Among 10 crystals of space group Pm, which has a minimum direct gap of 3.2 eV, within 0.1 eV? We calculate the minimum direct gap for one candidate after another with PBE in Quantum ESPRESSO. Structural relaxation was carried out separately, with r2SCAN, prior to these calculations. Each candidate's mean atomic mass, known in advance, is given below.

```
candidate      mean atomic mass (u)
Cs2Y2S3O                       69.5
Mg2ZnCdO4                      36.3
Ge2Sn6Te2Se5S                  96.2
Ti3GeO8                        28.7
Y2Tl2S3O                       87.3
Rb2Y2S3O                       57.6
HfTi3O8                        37.5
HfTi2SiO8                      35.9
K2Y2S3O                        46.0
Sn6Pb2Te2Se5S                 113.0
```

The choice is guided by a trend seen in earlier results for crystals of space group Pm: a higher mean atomic mass mostly comes with a smaller minimum direct gap. A first calculation, for Ge2Sn6Te2Se5S, yields a minimum direct gap of 0.9 eV. This is too low, so a crystal with a lower mean atomic mass is tried next: Ti3GeO8, whose mean atomic mass is 28.7 u. It gives 3.2 eV. This crystal is the one sought, and the search ends.